## Finding the biaxial strain in the (001) plane at which CdHgTeSe (Pmm2) attains a chosen mean nearest-neighbour distance

The aim here is to find at which biaxial strain in the (001) plane the mean nearest-neighbour distance of CdHgTeSe (Pmm2) comes to 2.7371 Å, within 0.0009 Å. I answer this with PBE calculations in VASP. Calculations can be carried out only at the following settings: -3, -2, -1 and 0 %.

I began at 0 % and obtained 2.7560 Å. It is known that stretching a crystal usually moves its atoms apart. As my value so far was too high, I moved to -2 %, where the calculation gave 2.7432 Å.

The last two runs, joined by a straight line, point to about -3.0 %. At -3 %, the closest available setting, I obtained 2.7371 Å. This lies within the tolerance around the target of 2.7371 Å, so I ended the search after three runs.